The question addressed here is which pressure yields a mean nearest-neighbour distance of 2.13 Å for Ba2ZrTiO6 (P4/mmm), within 0.01 Å. It is answered by PET-OMat-S+D3(BJ) calculations in UPET. Runs can be carried out at 0, 4, 8 and 16 GPa and at no other settings.

Starting at 0 GPa, the calculation yields 2.19 Å. Because pressure usually brings the atoms closer together, and the current value is too high, the search was moved to 4 GPa. There, 2.17 Å was obtained. Since the last step was in the right direction but insufficient, the setting is moved on to 8 GPa, giving 2.16 Å. The straight line through the two latest values crosses the target at roughly 20.0 GPa. Accordingly, 16 GPa is chosen as the nearest available setting, and 2.13 Å is obtained. This is within the tolerance of the target, 2.13 Å, and the search was ended after four runs.